# Matching a chosen mean nearest-neighbour distance within a set of crystals that contain titanium

Goal of this workflow: among 12 crystals that contain titanium, find one whose mean nearest-neighbour distance is within 0.0200 Å of 1.8809 Å. The candidates are calculated one at a time in SIESTA at the LDA level. For every candidate the mean atomic mass is known in advance, as shown here.

```
candidate            mean atomic mass (u)
Ti3VW2N6 (Amm2)                        54
TiNbSeS3 (P3m1)                        53
TiBiO3 (R3m)                           61
CdTiO3 (Pna2_1)                        42
TiAl (P4/mmm)                          37
TiNbC2 (P4/mmm)                        41
TiNi2PtSi4 (Pm)                        59
ZrTiO4 (Cmmm)                          34
TiCu4Ir (F-43m)                        82
Ti2N2O (Cmc2_1)                        28
Ti3Al2Mo3C4 (P-3m1)                    44
TiWSi2 (Pmn2_1)                        72
```

Among crystals that contain titanium, a higher mean atomic mass has mostly gone with a larger mean nearest-neighbour distance in earlier results, and the search uses this to choose candidates. For TiNi2PtSi4, the first candidate, we get 2.3623 Å. That is too high, so we move to a crystal with a lower mean atomic mass: Ti2N2O, at 28 u. It gives 1.8322 Å. A linear estimate from the last two results points to a mean atomic mass of roughly 31 u. We take ZrTiO4, at 34 u the nearest one left, and obtain 1.9694 Å. This is where the search stops. Judging by the results and the guiding rule, a matching crystal would have a mean atomic mass somewhere between 28 u and 34 u. Among the candidates not yet tried, none lies there. The closest result so far is 1.8322 Å, for Ti2N2O.